Candidates: 8 films that contain tellurium. Wanted: an electron affinity of 4.049 eV, tolerance 0.040 eV. The electron affinity is computed candidate by candidate with PBEsol in VASP 6.6.1.

The band gap of each candidate is known from earlier calculations. The table below lists them.

| candidate | crystal structure | film | band gap (eV) |
|---|---|---|---|
| HgZnTe2(11-20) | R3m | 6.7 Å | 1.074 |
| Ge2TeSe(11-20) | R3m | 4.1 Å | 0.520 |
| Zn5TeSe2S2(11-20) | R3m | 4.0 Å | 2.653 |
| BaTeO3(001) | P2_1/m | 6.8 Å | 3.662 |
| Mg4HgTe5(100) | I-4 | 5.1 Å | 1.921 |
| LiSbTe2(100) | P-42_1m | 14.6 Å | 0.502 |
| Cd5Te4S(11-20) | R3m | 9.0 Å | 1.396 |
| Zn5Te3S2(11-20) | R3m | 6.1 Å | 1.722 |

Among films that contain tellurium, a larger band gap mostly goes with a smaller electron affinity. This is known from earlier results. The search uses it to pick candidates.

The search starts with Zn5Te3S2(11-20), which gives 3.756 eV. The value is too low, so the search moves to a smaller band gap. Cd5Te4S(11-20) has 1.396 eV, and its result is 4.009 eV. This is the crystal that was looked for. The search ends here.